Calculations with r2SCAN, run in VASP, are used here to find the share of N replaced by P that brings the density of NaCN (Pmmn) to 1.619 g/cm³ within 0.006 g/cm³. The calculations can only be run at a fixed set of settings: 0, 25, 50, 75 and 100 %.

To begin with, a calculation at 0 % yields 1.742 g/cm³. With the first run at a limit of the range and its value too high, the remaining candidates all lie on one side. Trying 25 % next gives 1.654 g/cm³.

The direction was right but the distance was not, so 50 % comes next, with a result of 1.635 g/cm³. The last two points, joined by a straight line, suggest about 71 %. Taking the nearest setting, 75 %, the result is 1.619 g/cm³. This lands close enough to the target of 1.619 g/cm³, and the search stops there.